The search covers 11 crystals that contain hafnium and seeks a refractive index of 2.39, within 0.05, using r2SCAN+D3(BJ)-ATM in the unnamed code for one candidate after another.

Earlier calculations give the minimum direct gap of each candidate, as the following table lists.

```
candidate	structure	minimum direct gap (eV)
HfTiO4	I-4m2	2.928
HfZn2SiO6	R3	4.222
ZrHfO4	I-4m2	4.861
Hf2SiSnO8	I-4m2	4.227
Hf3Ge3N8	Imm2	1.487
HfSnO4	F-43m	4.461
Sr2HfSiO6	Fm-3m	4.928
Sr2HfSnO6	Fm-3m	4.927
HfS2	CdI2 type	2.232
HfGeO4	F-43m	5.195
HfO2	P2_1/c	4.674
```

In earlier results for crystals that contain hafnium, the refractive index is mostly lower when the minimum direct gap is larger. The candidates are chosen with this in mind.

Sr2HfSnO6 comes first and gives 1.97.

That is too low, so the next candidate has a smaller minimum direct gap: HfZn2SiO6, with a minimum direct gap of 4.222 eV. It gives 2.03.

Since the value lies below the target, the search picks HfTiO4 (I-4m2), whose minimum direct gap of 2.928 eV is smaller. It gives 2.22.

A straight line through the last two results reaches the target at a minimum direct gap near 1.770 eV. Nearest among those left is Hf3Ge3N8 (1.487 eV), with a result of 2.79.

A straight line through the last two results puts the target at a minimum direct gap of about 2.498 eV. Among the remaining candidates, HfS2 comes nearest (2.232 eV) and gives 2.72.

After five runs, the search stops with no crystal found. The results and the guiding rule give the wanted crystal a minimum direct gap between 2.232 eV and 2.928 eV, yet none of the untried candidates lies there. HfTiO4 (I-4m2) comes closest, with 2.22.